Searching among films with (100) faces for a target band gap

Which of 9 films with (100) faces has a band gap of 2.2 eV, within 0.1 eV? To find out, the band gap was calculated for one candidate after another with HSE06 in the unnamed plane-wave code.

Earlier calculations give the mean nearest-neighbour distance for every candidate, as shown in the following table.

| candidate | crystal structure | film | mean nearest-neighbour distance (Å) |
|---|---|---|---|
| Cd2SiSnP4(100) | I-4 | 14.4 Å | 2.361 |
| Mg2AlAgS4(100) | I-42m | 14.2 Å | 2.312 |
| Cu2GeSe2S(100) | Cmc2_1 | 5.8 Å | 2.298 |
| Ag2GeTeS2(100) | Imm2 | 4.1 Å | 2.315 |
| SrS3(100) | Aea2 | 16.9 Å | 2.297 |
| GeSn4Te5(100) | I4 | 19.7 Å | 2.908 |
| Zn4CdTeSe4(100) | Imm2 | 8.2 Å | 2.461 |
| BeAg2SnS4(100) | I-4 | 5.6 Å | 2.203 |
| Sr2MgSb2(100) | Cmc2_1 | 4.7 Å | 2.947 |

Among films with (100) faces, previous results show that the band gap is mostly smaller where the mean nearest-neighbour distance is larger, so the choice was guided by the mean nearest-neighbour distance.

The search started with Cu2GeSe2S(100), giving a band gap of 1.9 eV.

As this is too low, a crystal with a smaller mean nearest-neighbour distance was needed, and BeAg2SnS4(100), at 2.203 Å, gives 2.9 eV.

The last two results give a linear estimate of about 2.269 Å for the mean nearest-neighbour distance. Among those left, SrS3(100) comes nearest at 2.297 Å, and its result is 2.2 eV.

This lies close enough to the target of 2.2 eV, so the search ended with this crystal after three runs.